**Searching among crystals of space group Pbcm that contain nitrogen for a chosen band gap**

Out of 8 crystals of space group Pbcm that contain nitrogen, one is sought whose band gap equals 2.660 eV within 0.040 eV. The band gap is computed candidate by candidate with PBEsol in VASP 6.6.1.

The mean nearest-neighbour distance of every candidate is known from earlier calculations. The following table collects these values.

| candidate | mean nearest-neighbour distance (Å) |
|---|---|
| RbC2N3 | 1.490 |
| KCSN | 1.734 |
| NaCSN | 1.627 |
| CsCSN | 1.810 |
| KCNO | 1.622 |
| RbCSN | 1.769 |
| KSeCN | 1.774 |
| KTeCN | 1.825 |

Earlier work on crystals of space group Pbcm that contain nitrogen links the mean nearest-neighbour distance to the band gap inversely. Where the mean nearest-neighbour distance is larger, the band gap mostly falls. This guides the selection. First, RbCSN is examined. Its band gap is 4.044 eV. The result is above the target. Moving to a larger mean nearest-neighbour distance leads to KTeCN, whose mean nearest-neighbour distance is 1.825 Å. The calculation gives 2.641 eV. This is the crystal that was looked for. No further candidate needs to be examined.